### Which of the crystals that contain sulfur has the wanted band gap

There are 14 crystals that contain sulfur to choose from. We want one whose band gap is 1.7 eV, within 0.1 eV, and we calculate one candidate at a time with HSE06@PBE in GPAW. The atomic positions and cell shapes had already been relaxed with r2SCAN+D3(BJ). The present calculations start from those structures. Each candidate comes with a known mean atomic mass, as listed here.

| candidate | structure | mean atomic mass (u) |
|---|---|---|
| ZrHfS4 | C2/m | 66.3 |
| Cd3Bi2S2Cl8 | C2/m | 73.5 |
| SnSeS | P2_1/m | 76.6 |
| WMoSe2S2 | P-6m2 | 83.6 |
| Al2SeS | R3m | 41.2 |
| W2Mo2Te5S3 | Pm | 107.8 |
| In4SeS3 | P3m1 | 79.3 |
| ZnGa2S4 | I-4 | 47.6 |
| Mo4Se7S | Cm | 80.7 |
| Sb4Te3S3 | P2_1/m | 96.6 |
| MoS2 | R3m | 53.4 |
| HfS3 | P2_1/m | 68.7 |
| HfPtSnS6 | Cm | 76.1 |
| Sn2SeS3 | Pm | 68.8 |

A trend from earlier results guides the choice. Among crystals that contain sulfur, those whose mean atomic mass is higher mostly have a band gap that is smaller. We start the search with ZrHfS4 and obtain 1.9 eV. That is too high, so next we pick a crystal with a higher mean atomic mass: Sn2SeS3, at 68.8 u. It gives 1.7 eV. This is within the tolerance of the target, so this crystal is the one we were looking for.